To find the share of Pb replaced by Ba at which Zr2TiPb3O9 (P3m1) attains a mean nearest-neighbour distance of 2.09 Å, within 0.01 Å, we performed a series of PBE calculations with VASP. Since runs are possible only at 0, 33.3, 66.7 and 100 %, the answer is restricted to these values.

At 100 %, the initial run gives 2.22 Å. With the first run at the edge of the range giving too high a value, the search could continue in one direction only, and the run at 33.3 % then gave 2.14 Å.

Although the change went the right way, it was too small, and the next calculation was therefore made further on, at 0 %. It yields 2.09 Å. The result is thus within the tolerance, and the search concluded after three runs in total.